Finding a crystal with a chosen density among crystals that contain carbon

The search looks among 14 crystals that contain carbon for one with a density of 10.6 g/cm³, to within 0.3 g/cm³. Candidates are calculated one after the other with r2SCAN in the unnamed code. Below, each candidate is listed with its mean atomic mass, which is known beforehand.

```
candidate	structure	mean atomic mass (u)
HfV2C3	P-3m1	53
V3CN2	Amm2	32
TaWCN	P-6m2	98
ZrNbCN	Pmm2	53
MgZn2C3N6	C2/m	23
Ge3C	P-4m2	57
TiTaC2	Pmmn	63
Hf2InC	R3m	121
V2GeC	C2/m	47
TiSi2C3	I-4m2	23
Ta2NbCN2	Pm	82
VWC	Pmn2_1	82
TiWCN	P4/mmm	64
NbC	zinc blende	52
```

For crystals that contain carbon, earlier results suggest that the density is mostly higher where the mean atomic mass is higher. The choice of candidates follows this trend.

For the first candidate, Ta2NbCN2, the result is 11.7 g/cm³. That is too high, so a crystal with a lower mean atomic mass comes next: TiWCN, whose mean atomic mass is 64 u. It gives 10.7 g/cm³. This crystal is the one that was looked for, so the search ends after two runs.